I looked for the biaxial strain in the (001) plane that brings the strain normal to the plane of FeCuSe2 (P-42m) to -2.2 %, within 0.3 %, using PBEsol in the unnamed plane-wave code and trying one setting after another. I should add that I can only run the calculations at -3, -1.5, +1.5 and +3 % and at nothing in between.

The first run, at -1.5 %, gave 1.4 %. Since the value was too high and a crystal that is stretched in a plane usually gets thinner across it, the sensible next step was +1.5 %. It gave -1.3 %. The last two runs, joined by a straight line, point to about +2.5 %. I ran the nearest setting available, +3 %, which came out at -2.4 %. Since this lies within the tolerance, the search was complete after three runs.